Target for this search: a mean nearest-neighbour distance of 2.948 Å for K4Li2AsP (Amm2), within 0.004 Å, set by choosing the biaxial strain in the (001) plane. The runs are done with PBE in VASP 6.6.1. We can run the calculations at -3, -1.5, 0, +1.5 and +3 %, and at no other settings.

At 0 %, the first result is 2.907 Å. So far the result is too low. It is known that stretching a crystal usually moves its atoms apart. Following this, the search moves to +3 % and obtains 2.946 Å. Here the result falls within the tolerance around the target 2.948 Å, and the search ends.